Which of 12 crystals that contain selenium has an effective hole mass of 0.493 mₑ, within 0.010 mₑ? Candidates are calculated one by one with GLLB-SC in GPAW. The crystal structures used here had been relaxed with r2SCAN.

For each candidate, band gap is already known from earlier calculations:

| candidate | band gap (eV) |
|---|---|
| Zn4TeSe2S (P3m1) | 0.951 |
| Mg4Cd4Te5Se3 (Pm) | 2.297 |
| MgZnCdTeSe2 (Cmc2_1) | 2.091 |
| Mg3ZnSe4 (P-43m) | 3.958 |
| Ca2MgSe3 (P-3m1) | 4.245 |
| Zn3CdTeSe2S (Pmm2) | 1.631 |
| MgCd2SeS2 (Imm2) | 3.054 |
| Mg2TeSe (R-3m) | 1.899 |
| ZnCdSe2 (P3m1) | 1.513 |
| Zn8Se3S5 (P3m1) | 2.597 |
| Mg3Zn3Cd2Se8 (Cmm2) | 2.804 |
| Zn3HgTe2Se2 (Cm) | 0.755 |

Guide for the selection: in earlier results for crystals that contain selenium, band gaps and effective hole masses mostly rise together. Mg2TeSe is run first and gives 0.364 mₑ. Result too low. Next candidate MgCd2SeS2, band gap 3.054 eV, larger than before. Result 0.494 mₑ. This crystal meets the target within tolerance. The search stops here.